### Searching crystals of space group R3 for a target longitudinal speed of sound

Here we go through 11 crystals of space group R3, calculating the longitudinal speed of sound of one at a time with MACE-MPA-0+D3(BJ) in MACE, until one reaches 7.689 km/s within 0.100 km/s. Here are the volumes per atom of the candidates, from calculations done before.

| candidate | volume per atom (Å³) |
|---|---|
| ScIn3O6 | 12.699 |
| Li2TiTeO6 | 10.035 |
| Li2TaPO6 | 9.544 |
| Mg2SiGeO6 | 9.337 |
| Al2GaInO6 | 9.784 |
| LaYScAlO6 | 11.762 |
| ZrPbBi2O6 | 16.008 |
| HfZn2SnO6 | 11.634 |
| Al2GaInSe6 | 21.600 |
| LaGaBi2O6 | 14.885 |
| YAl2GaO6 | 10.109 |

Earlier work on crystals of space group R3 shows that their longitudinal speeds of sound mostly fall as their volumes per atom grow, so the volume per atom of a candidate is a fair guide to its longitudinal speed of sound.

Our first choice is HfZn2SnO6, with a result of 5.784 km/s. That falls short. A crystal with a smaller volume per atom is next, namely Mg2SiGeO6 at 9.337 Å³, giving 8.781 km/s. From the last two results, a linear estimate suggests a volume per atom of about 10.174 Å³. We take YAl2GaO6, the nearest remaining crystal at 10.109 Å³, and get 7.682 km/s. This crystal is the one we were looking for.